Our question is which of 8 crystals of space group P-3m1 that contain oxygen has a minimum direct gap equal to 4.9 eV, within a tolerance of 0.1 eV. We answer it by calculating one candidate at a time, with r2SCAN+rVV10 in VASP.

Before we begin, we collect the known values of mean atomic mass for all candidates in a table.

```
candidate  mean atomic mass (u)
LaLuAl2O6                 46.38
LaYAl2O6                  37.78
CaH2O2                    14.82
Lu2Ge2O5                  63.91
NiPtO4                    52.96
MgZn2O3                   33.84
Ga2Ge2O5                  40.52
GeSnO4                    42.56
```

Among crystals of space group P-3m1 that contain oxygen, a higher mean atomic mass has mostly gone together with a smaller minimum direct gap in earlier results. This helps us decide which candidate to try next.

1. Our starting candidate is LaYAl2O6, whose minimum direct gap is found to be 4.4 eV.
2. We are below the target, so we look for a lower mean atomic mass. The choice falls on MgZn2O3, with 33.84 u, which gives 2.6 eV.
3. The result for MgZn2O3 has moved away from the target, contrary to the rule of thumb. This shows that the mean atomic mass is not the only factor that matters. We are below the target, so we look for a lower mean atomic mass. The choice falls on CaH2O2, with 14.82 u, which gives 4.9 eV.

This is the crystal we were looking for, and the search ends here after three runs.